The question is which of 12 aluminium-doped crystals has a substitution energy of 1.7 eV, within 0.1 eV. We calculate the substitution energy with rev-vdW-DF2 in VASP, one candidate at a time. So before starting, here is the change in volume per atom of each candidate, as found in earlier calculations.

```
candidate   crystal structure                                                              defect  change in volume (%)
Ge2SeS                 Pmn2_1                                          Al-doped, cell of 32 atoms                 -0.28
PtSnSe4                 P-3m1                                          Al-doped, cell of 24 atoms                 -3.41
MgSnO3                    R3m  Al-doped, +2% biaxial strain in the (0001) plane, cell of 35 atoms                 -2.20
HfTiSe4                 P-3m1                                          Al-doped, cell of 24 atoms                 -1.26
Sn2SeS3                  P3m1                                          Al-doped, cell of 24 atoms                 -4.44
CrSiTe3                   R-3                                          Al-doped, cell of 30 atoms                 -1.68
GeSnSe4                 P-3m1                                          Al-doped, cell of 24 atoms                 -3.75
NbMoTe2Se2               P3m1                                          Al-doped, cell of 24 atoms                  2.72
HfSnS4                  P-3m1                                          Al-doped, cell of 24 atoms                 -2.77
SnCl2                    Pnma                                          Al-doped, cell of 24 atoms                  0.74
NbWTe4                  P-6m2                                          Al-doped, cell of 24 atoms                  1.34
GeBi2Te4                 R-3m                                          Al-doped, cell of 28 atoms                 -0.62
```

For aluminium-doped crystals, the change in volume per atom and the substitution energy have mostly risen together in earlier results: a larger change in volume per atom, a higher substitution energy. That tells us where to look next.

First we calculate Al-doped MgSnO3. The result is -1.9 eV.

The result is below the target, so we pick a crystal with a larger change in volume per atom, namely Al-doped NbMoTe2Se2 at 2.72 %, and get 1.7 eV.

That meets the target of 1.7 eV within the tolerance, so this crystal is the answer. The search took two runs.